# Finding the share of Hf replaced by Zr that gives HfO2 (P4_2/nmc) a desired density

Calculations with SevenNet-l3i5 in SevenNet are used to determine the share of Hf replaced by Zr at which HfO2 (P4_2/nmc) reaches a density of 7.91 g/cm³, allowing a deviation of 0.20 g/cm³. Calculations are available only at 0, 25, 50, 75 and 100 %, so the answer can be given only in terms of these settings.

A first calculation at 0 % gives a value of 10.35 g/cm³.

With the first run at one end of the range producing a value that was too high, only settings lying on one side were left to examine. Of these, 50 % came next, and the result was 8.02 g/cm³.

The result is thus within the tolerance, which concludes the search after two runs.